At what pressure does the volume per atom of GaTlTeSe (P4mm) come to 21.5 Å³, within 0.2 Å³? To answer this, we ran calculations with PET-OMAD-S in UPET at a sequence of settings. Only the settings 0, 2, 4, 6 and 8 GPa were available for runs, and no values between them have been computed.

The search opened with a run at 0 GPa, which gave 24.8 Å³. Since pressure lowers the volume per atom, and the value found so far was too high, the search shifted to 4 GPa, where the result was 22.8 Å³.

Following a straight line through the previous two results, we expected to meet the target at about 6.6 GPa. The closest available setting, 6 GPa, gave 22.1 Å³. Drawing a straight line through the two most recent results puts the target near 7.7 GPa. We therefore chose 8 GPa, which is as close as the settings allow, and found 21.6 Å³. This lies within the tolerance, so the search ended here after four runs.

For reference, every run mentioned above is collected in the following table in the order it was carried out.

| pressure (GPa) | volume per atom (Å³) |
|---|---|
| 0 | 24.8 |
| 4 | 22.8 |
| 6 | 22.1 |
| 8 | 21.6 |